The question here is which of 10 crystals that contain cadmium has an effective electron mass of 0.119 mₑ, within 0.006 mₑ. I calculated the effective electron mass for one candidate at a time with PBE+D3 in GPAW.

The band gap of each candidate is known from earlier calculations and is listed in the following table.

\begin{tabular}{lrr}
\hline
candidate & structure & band gap (eV) \\
\hline
MgGa3InCdO8 & R3m & 1.8 \\
CdHgBr4 & P-4m2 & 1.8 \\
Zn2CdHgS4 & P3m1 & 0.8 \\
Zn3CdTe2Se2 & Cmm2 & 0.8 \\
Zn3CdTe2SeS & Cm & 0.8 \\
Be2CdHgS4 & P3m1 & 1.2 \\
CdHgI4 & P-4m2 & 1.6 \\
Zn3CdSe2S2 & P3m1 & 0.8 \\
Cd2PbTe3 & P3m1 & 1.0 \\
Ca2CdHgS4 & P3m1 & 1.0 \\
\hline
\end{tabular}

Earlier results for crystals that contain cadmium show that those with a larger band gap mostly have a larger effective electron mass, and I used this to guide the choice.

I began with CdHgBr4, which gave 0.305 mₑ. With the result too high, a smaller band gap was called for, and Zn2CdHgS4 (0.8 eV) came next, giving 0.116 mₑ. Its value matches the target of 0.119 mₑ within the tolerance, so this is the crystal I was looking for.